Finding the share of In replaced by Ga that gives In2HgSe4 (I-4) the wanted band gap

Here we search for the share of In replaced by Ga at which the band gap of In2HgSe4 (I-4) equals 0.593 eV to within 0.020 eV, using PBEsol in VASP 6.6.1. Calculations are only available at the following settings: 0, 25, 50, 75 and 100 %.

Our first run is at 75 % and gives 0.774 eV. We are above the target but do not yet know which way to go, so we also run at 50 %. That gives 0.712 eV.

From a straight line through the two latest points, the target should lie near 2 %. At 0 %, the nearest available setting, we get 0.510 eV. A linear estimate based on the last two runs gives about 21 %. The closest available choice is 25 %, which yields 0.599 eV. This meets the target of 0.593 eV within the tolerance, so no further runs are needed.